Problem: find the pressure for which the lattice parameter a of TaPtGe (P4/nmm) is 3.8983 Å, within 0.0030 Å. Method: calculations with r2SCAN, carried out in VASP 6.6.1. Calculations can only be carried out at the following settings: 0, 2, 4 and 6 GPa.

The search begins with a run at 0 GPa, which gives 3.9226 Å. It is known that pressure usually shortens the lattice parameters. Since the value so far is too high, this points the search toward 4 GPa, and that setting gives 3.8765 Å. The linear estimate from the last two runs is about 2.1 GPa. The closest setting we can use is 2 GPa, and there the result is 3.8998 Å. This is within the tolerance of the target, so the search ends here.